For Mg (hcp), the aim is a shortest interatomic distance of 3.163 Å within 0.002 Å. The shear strain ε_xz is varied, and each setting is calculated with PBE in the unnamed code. The available settings for this search are 0, +0.29, +0.57, +0.86, +1.14, +1.43, +1.71 and +2 %, so the answer has to be taken from these alone.

The first run, at 0 %, gives 3.187 Å. With the first run at the extreme setting and its value too high, there is no room to move outward. The search proceeds with +0.86 % and obtains 3.164 Å. This lies within the tolerance, which completes the search.